We search 13 crystals that contain barium for a Fermi velocity of 5.983 ×10⁵ m/s within 0.100 ×10⁵ m/s, running PBE in GPAW on one candidate after another. For each candidate, the mean nearest-neighbour distance is known from earlier calculations and appears in the following table.

```
candidate  structure  mean nearest-neighbour distance (Å)
BaHg       CsCl type                                 3.66
BaPbP          P-6m2                                 3.13
BaHfCCl          R3m                                 2.55
BaHfO2           R3m                                 2.18
BaCu       CsCl type                                 3.44
Ba2AlAs         Amm2                                 3.08
BaSi2           R-3m                                 2.80
BaSb2           Cmmm                                 3.21
BaCd       CsCl type                                 3.69
BaSi            Cmcm                                 2.96
BaSb2           C2/m                                 3.23
BaSb2         P6/mmm                                 3.27
BaPtSb         P-6m2                                 2.98
```

Within crystals that contain barium, a larger mean nearest-neighbour distance mostly means a higher Fermi velocity, as earlier results show. This trend steers the selection.

Starting with BaCu, we obtain 5.103 ×10⁵ m/s. To raise the value, we pick a crystal with a larger mean nearest-neighbour distance, BaCd at 3.69 Å. It gives 5.957 ×10⁵ m/s. This crystal fits the target of 5.983 ×10⁵ m/s, and the search stops here.